The goal here is to find, among 13 crystals of four elements, a crystal with an elastic constant C13 of 114 GPa, within 5 GPa. Each candidate is calculated separately with MACE-MPA-0 in MACE 0.3.16. Earlier calculations give the volume per atom for every candidate, as shown in the following table.

```
candidate     structure  volume per atom (Å³)
In2Au4Pd3Sb3       P3m1                  23.7
TiCuAgW            P4mm                  15.6
AgAuPdSn           R-3m                  18.4
Hf3MoC2N2          P4mm                  11.7
Ba2NbAsO6        P4/mmm                  14.7
YPbPTe           P4/mmm                  28.9
Ta2Nb3CN4          P3m1                  11.1
LiTlSnSb2         P-4m2                  36.0
Ni6Cu2AuSn3       P-3m1                  13.9
YScFe2O6          P-3m1                  12.5
Mg6TeSeO12          R-3                  11.0
Ga2In3AsN4          R3m                  16.5
AlBAsN             P3m1                  12.7
```

Among crystals of four elements, earlier results suggest that the elastic constant C13 is mostly lower when the volume per atom is larger. The search makes use of this trend. We begin with Ta2Nb3CN4. Its elastic constant C13 comes out as 212 GPa. The value lies above the target. We therefore choose a crystal with a larger volume per atom, namely In2Au4Pd3Sb3 (23.7 Å³), which gives 68 GPa. Drawing a straight line through the previous two points, the target should be near a volume per atom of 19.7 Å³. The nearest remaining candidate is AgAuPdSn, at 18.4 Å³, which gives 73 GPa. That is too low. Moving to a smaller volume per atom, we take YScFe2O6, whose volume per atom is 12.5 Å³. Its result is 115 GPa. The search ends here, as this crystal matches what we were looking for.